## The minimum direct gap of crystals of four elements and the search for a given value

The question was which of 11 crystals of four elements has a minimum direct gap of 3.90 eV, within 0.09 eV. The minimum direct gap had to be calculated with PBE in GPAW for one candidate at a time. From earlier calculations, the mean nearest-neighbour distance of every candidate is already known. The values are as follows.

| candidate | structure | mean nearest-neighbour distance (Å) |
|---|---|---|
| Al2Ga2As3P | P-4m2 | 2.46 |
| Cs2SnPbBr6 | P4/mmm | 3.21 |
| Cd3HgSe2S2 | Pm | 2.60 |
| CsAsH2O4 | P2_1 | 1.51 |
| Ti2SnPb3O9 | P4/mmm | 2.15 |
| TaMnAlRh | F-43m | 2.64 |
| NaLiCu2Te2 | P-3m1 | 2.77 |
| ZnIn2GeO6 | R-3 | 1.99 |
| NaTi2BiO6 | P4mm | 1.96 |
| CsKSnCl6 | F-43m | 2.75 |
| Ba2TiPbO6 | Fm-3m | 2.20 |

In earlier results for crystals of four elements, the mean nearest-neighbour distances and minimum direct gaps mostly move in opposite directions, a larger mean nearest-neighbour distance going with a smaller minimum direct gap. I used this when choosing among the candidates. The first candidate was Ba2TiPbO6, for which the minimum direct gap came out as 1.44 eV. To bring the value up, the next crystal needed a smaller mean nearest-neighbour distance. I took CsAsH2O4, with 1.51 Å, and the result was 3.92 eV. This crystal is therefore the one sought, found after two runs.